**Locating the biaxial strain in the (001) plane at which ZrHf2TiO8 (P-42m) attains a target minimum optical phonon frequency**

We determine the biaxial strain in the (001) plane at which the minimum optical phonon frequency of ZrHf2TiO8 (P-42m) reaches 90.0 cm⁻¹ to within 0.5 cm⁻¹, using PET-OMat-S calculations in UPET. No settings other than -1.5, -0.75, 0, +0.75 and +1.5 % were included in the calculations.

The first calculation, at +0.75 %, gives 92.7 cm⁻¹. The value is too high. Since one run alone does not show which way to proceed, a further run is made at +1.5 %, which yields 92.8 cm⁻¹.

The direction of the last step was incorrect. Reversing to -0.75 % gives 90.2 cm⁻¹. Agreement with 90.0 cm⁻¹ is thus achieved within the tolerance, concluding the search after three runs.

The runs are tabulated below in the order in which they were made.

| strain (%) | min. optical phonon at Γ (cm⁻¹) |
|---|---|
| 0.75 | 92.7 |
| 1.5 | 92.8 |
| -0.75 | 90.2 |